Aim: find the biaxial strain in the (0001) plane at which Si5P6O25 (R-3) has a band gap of 7.22 eV, within 0.02 eV, using HSE06@PBE in GPAW 26.7.0. The geometries used here were relaxed with PBE beforehand. We can run at 0, +1.2, +2.4 and +3.6 % only.

At +1.2 %, the first run gives 7.49 eV.

This is above the target. With a single run the direction is unclear, so 0 % is tried next: 7.59 eV.

From the last two runs, a straight line points to about +4.4 %. Running at the nearest setting, +3.6 %, gives 7.23 eV.

The target, 7.22 eV, is reached within tolerance, so the search ends here after three runs.